Selection of a crystal by shear modulus from crystals that contain nitrogen

Which of 9 crystals that contain nitrogen has a shear modulus of 34 GPa, within 5 GPa, is determined with LDA in SIESTA, the shear modulus being calculated for one candidate at a time.

The formation energy of each candidate is known from earlier calculations and is listed below.

| candidate | structure | formation energy (eV/atom) |
|---|---|---|
| ScBN2 | P4/mmm | -0.5356 |
| Zr3HfN4 | Pm-3m | -2.4109 |
| ZrMoN2 | P-6m2 | -1.4937 |
| CuTeCN | P6_3mc | 0.4917 |
| AlN | wurtzite | -1.9209 |
| LiCdN | half-Heusler | -0.3301 |
| YSc2InN4 | P4/mmm | -1.8393 |
| TiMoN2 | P-3m1 | -1.6682 |
| Na2SbPN4 | I-4 | -0.5995 |

It is known from earlier results for crystals that contain nitrogen that the shear modulus is mostly lower when the formation energy is higher. The search is directed accordingly.

Na2SbPN4 is calculated first and yields 50 GPa.

As the value is too high, LiCdN is calculated next, its formation energy being higher at -0.3301 eV/atom. The result is 34 GPa.

The target is met by this crystal, so no further candidates are examined.